To find a crystal among 15 crystals that contain oxygen with a mean nearest-neighbour distance of 1.6767 Å (within 0.0200 Å), candidates were calculated one after another at the vdW-DF2 level using SIESTA 5.4.2.

The mean atomic mass of each candidate, which was already known, is listed in the following table.

| candidate | structure | mean atomic mass (u) |
|---|---|---|
| Li2TaNbO6 | R3 | 38.37 |
| Hf8O13 | R-3 | 77.90 |
| Ta3RhO8 | P2/m | 64.48 |
| ScTaSi2O8 | I-4m2 | 34.17 |
| NaIO2F2 | Cmcm | 36.65 |
| Ba2TaBiO6 | Pmm2 | 76.06 |
| Hf3TiO8 | C2/m | 59.28 |
| BaSrHf2O6 | Fm-3m | 67.79 |
| Ba3Hf2SnO9 | P4/mmm | 68.78 |
| NaH2IO2 | Cmcm | 30.65 |
| TaVO4 | Cmmm | 49.31 |
| SrZrO3 | Cm | 45.37 |
| ScB3O6 | C2 | 17.34 |
| LiTaO3 | R-3c | 47.18 |
| AuO2 | Fd-3m | 76.32 |

Earlier results for crystals that contain oxygen show that those with a higher mean atomic mass mostly have a larger mean nearest-neighbour distance. This guides the choice among the candidates. We began with LiTaO3, whose mean nearest-neighbour distance comes out as 2.0145 Å. As the result is too high, NaH2IO2 was taken next because of its lower mean atomic mass, 30.65 u, and it gives 1.9730 Å. Being too high, this led us to a candidate with a lower mean atomic mass, namely ScB3O6 (17.34 u), for which the calculation gives 1.4630 Å. The search therefore concludes without finding a suitable crystal. According to the guiding rule and the values obtained so far, the mean atomic mass of the wanted crystal should lie between 17.34 u and 30.65 u, but every untried candidate lies outside this window. The nearest value, 1.4630 Å, was found for ScB3O6.